### Finding a crystal with a set ionisation energy among films that contain germanium

Which of 11 films that contain germanium has an ionisation energy of 4.40 eV, within 0.05 eV? We calculate the ionisation energy one candidate at a time with PBE in VASP 6.6.1.

From earlier calculations, the band gap of each candidate is already known:

```
candidate          crystal structure                              film  band gap (eV)
Ge15P2N18(0001)                    –             8 Å, P at the surface            1.0
HfGeTe4(110)                  Cmc2_1                            11.5 Å            0.5
Si5Ge(100)                      Imm2                   7.8 Å, H-capped            1.2
Ge2SnPb(11-20)                   R3m                             4.5 Å            0.3
ZnGeO3(11-20)                    R-3                             5.0 Å            1.9
SiGe3(11-20)                    P3m1                  11.8 Å, H-capped            0.9
Ge5Sn5H4(110)                      –  11 Å, H-capped, H at the surface            0.3
Si2Ge3Sn(010)                   Imm2                  12.3 Å, H-capped            0.6
Ge2Sn(11-20)                   P-3m1                   6.4 Å, H-capped            0.9
GeTe(11-20)                      R3m                             8.5 Å            0.6
AuGe2SbTe5(11-20)               P3m1                             8.6 Å            0.4
```

The choice is guided by earlier results for films that contain germanium, where a larger band gap mostly went along with a higher ionisation energy.

The calculation for HfGeTe4(110), our first candidate, gives an ionisation energy of 4.76 eV. That result is too high, so a crystal with a smaller band gap comes next: Ge2SnPb(11-20), whose band gap is 0.3 eV. It gives 4.39 eV. That matches the target within the tolerance. This crystal is the one we were looking for.